To find out at which share of Mg replaced by Ca the shear modulus of MgHgO2 (R-3m) equals 29.0 GPa within 0.6 GPa, a series of PBEsol runs was made in the unnamed plane-wave code. Keep in mind that results exist only at 0, 33.3, 66.7 and 100 %.

We start at 66.7 %, which gives 21.6 GPa. This is too low. A single run can't tell us which way to move, so the next run is at 100 %, giving 18.4 GPa. Wrong direction. A run on the other side, at 33.3 %, comes out at 25.8 GPa. The last two points, joined by a straight line, hit the target at about 4 %. At 0 %, the nearest setting on offer, the result is 29.4 GPa. The run at 0 % gives 29.4 GPa, close enough to 29.0 GPa. That took four runs in total.